Among 11 crystals of two elements, we seek one with a mean nearest-neighbour distance of 2.3414 Å, allowing a deviation of 0.0400 Å. Each candidate is calculated separately with PET-MAD-S 1.6, using UPET 0.3.1. The table below gives the mean atomic mass of each candidate, which was already known before the search began.

| candidate | structure | mean atomic mass (u) |
|---|---|---|
| TaW2 | Fmmm | 182.88 |
| InAu3 | Cu3Au type | 176.43 |
| VO2 | rutile | 27.65 |
| Au3Pt | Cu3Au type | 196.50 |
| Si7Ge | P3m1 | 33.65 |
| GeSn | P2 | 95.67 |
| VSi2 | I4/mmm | 35.70 |
| Ni3Se4 | C2/m | 70.28 |
| ZrH2 | fluorite | 31.08 |
| Ag2O | Pn-3m | 77.25 |
| BaAs | P-6m2 | 106.13 |

Among crystals of two elements, earlier results indicate that a higher mean atomic mass mostly goes with a larger mean nearest-neighbour distance, so the search was steered by the mean atomic mass of each candidate. A first calculation, for ZrH2, returns 2.0947 Å. To bring the value up, the search turns to Ni3Se4, which has a higher mean atomic mass of 70.28 u. Its result is 2.4070 Å. Being above the target, this calls for a lower mean atomic mass. The next candidate is therefore VSi2, whose mean atomic mass of 35.70 u leads to 2.5405 Å. With VSi2, the result moved the wrong way despite the rule of thumb, so other factors besides the mean atomic mass play a part. The search is continued. To bring the value down, the search turns to Si7Ge, which has a lower mean atomic mass of 33.65 u. Its result is 2.3638 Å. This crystal is the one that was looked for, and the search stopped here.